### Which of the crystals that contain platinum has the wanted Young's modulus?

We looked for a crystal among 11 crystals that contain platinum whose Young's modulus is 183.9 GPa, with a tolerance of 6.0 GPa. Each candidate was calculated in turn with PET-MAD-S 1.6+D3(BJ) in UPET.

Here are the volumes per atom of all the candidates, as found in earlier calculations.

| candidate | structure | volume per atom (Å³) |
|---|---|---|
| Rb4TiPtBr12 | P-3m1 | 31.29 |
| TiPtS4 | P2/m | 19.04 |
| HfPtSi | half-Heusler | 18.37 |
| ZrTiPt2Si2 | Pmn2_1 | 15.36 |
| Ti2PdPtSiGe | P-4m2 | 16.79 |
| PdPt3S8 | R-3m | 18.93 |
| TiPtSe2S2 | Cm | 20.38 |
| HfPtS4 | C2/m | 20.62 |
| Ti3Pt3SiGe2 | C222 | 17.03 |
| Tl2Pt4Bi3I3 | Cm | 28.43 |
| HfPtSe4 | C2/m | 23.51 |

Earlier results for crystals that contain platinum show that those with a larger volume per atom mostly have a lower Young's modulus. We used this to guide which candidate to try.

We started with HfPtSe4, which gives 41.4 GPa.

The result is too low. ZrTiPt2Si2, with a volume per atom of 15.36 Å³, is a candidate with a smaller volume per atom, and it gives 229.5 GPa.

The linear estimate from the last two results is a volume per atom of about 17.34 Å³. We chose Ti3Pt3SiGe2, the nearest of those left at 17.03 Å³, and got 181.7 GPa.

This crystal fits the target of 183.9 GPa, and the search ends after three runs.